## Finding the strain along [001] under uniaxial stress at which AlB2AsP2 (I-4m2) reaches a target basal-plane lattice thermal conductivity at 300 K

At what strain along [001] under uniaxial stress is the basal-plane lattice thermal conductivity at 300 K of AlB2AsP2 (I-4m2) 130.78 W/(m K), to within 0.30 W/(m K)? We find out with PBEsol calculations in Quantum ESPRESSO 7.5. Runs are possible only at 0, +0.5, +1 and +1.5 %.

A run at +1 % opens the search with 133.06 W/(m K). This exceeds the target, but one result cannot say which way to move. A second run at 0 % gives 136.67 W/(m K).

A straight line through the last two results puts the target at roughly +1.63 %. At +1.5 %, the nearest setting available, the value is 130.96 W/(m K). This lies within the tolerance, so the search ends after three runs.

The following table gives every run, in the order it was made.

| strain (%) | basal-plane lattice thermal conductivity at 300 K (W/(m K)) |
|---|---|
| 1 | 133.06 |
| 0 | 136.67 |
| 1.5 | 130.96 |